### A search among crystals that contain arsenic for a chosen density

We look among 11 crystals that contain arsenic for one with a density of 8.36 g/cm³, within 0.10 g/cm³. The density is calculated with PBEsol in the unnamed plane-wave code, one candidate after another.

As a guide, the following table lists the known mean atomic mass of each candidate.

| candidate | mean atomic mass (u) |
|---|---|
| AlGa5As3PN2 (Pm) | 54.95 |
| Ga3SbAsN (P3m1) | 69.98 |
| Al4In2BiAs4P (P3m1) | 73.10 |
| Al5Ga3As4N4 (Cm) | 43.74 |
| Ga2In2AsP3 (Pmm2) | 67.12 |
| Ni3PtAs8 (R-3) | 80.88 |
| AlGa3SbAs2P (Cm) | 67.34 |
| GaInAsP (Pmc2_1) | 72.61 |
| Al3Ga2InAs4P2 (P1) | 58.07 |
| AlSb4As3P2 (I-4m2) | 80.07 |
| NbMoAs4 (P2/c) | 81.42 |

For crystals that contain arsenic, earlier results indicate that the density is mostly higher where the mean atomic mass is higher. The choice of candidates follows this trend.

The search opens with Al5Ga3As4N4, which gives 4.41 g/cm³.

This is too low, so the next candidate should have a higher mean atomic mass. We take Ni3PtAs8, with a mean atomic mass of 80.88 u, and obtain 8.34 g/cm³.

This value lies within the tolerance of the target, so this crystal is the one we were looking for.